In this example we wanted to know at which share of As replaced by P the volume per atom of Al2SbAs (Pmm2) reached 24.46 Å³, within 0.07 Å³. We answered this with PBEsol calculations in VASP. We could only run calculations at 0, 33.3, 66.7 and 100 %, so we limited the search to these settings.

As a starting point we chose 33.3 %. The result was 25.46 Å³. The value was above the target, but a single run did not show the direction to move in. We tried 0 % next and got 25.96 Å³.

We drew a straight line through the last two results. It crossed the target at about 100 %, so we ran the nearest available setting, 100 %, and got 24.50 Å³. That was close enough, and the search ended here.

The following table summarizes each run described above, from the first to the last.

| share replaced (%) | volume per atom (Å³) |
|---|---|
| 33.3 | 25.46 |
| 0 | 25.96 |
| 100 | 24.50 |